Here we search for the pressure that gives CdGeBr2O2 (Pmm2) a lattice parameter c of 8.44 Å, within 0.03 Å, using PBE+D3(BJ) in Quantum ESPRESSO. Only the settings 0, 1.5, 3 and 6 GPa are available for runs.

At 0 GPa, the first result is 9.04 Å.
Because pressure usually shortens the lattice parameters, a value that is too high points to 3 GPa. That run gives 8.66 Å.
A straight line through the last two runs reaches the target at about 4.7 GPa. The nearest available setting is 6 GPa, which gives 8.46 Å.
This meets the target within the tolerance, and the search ends.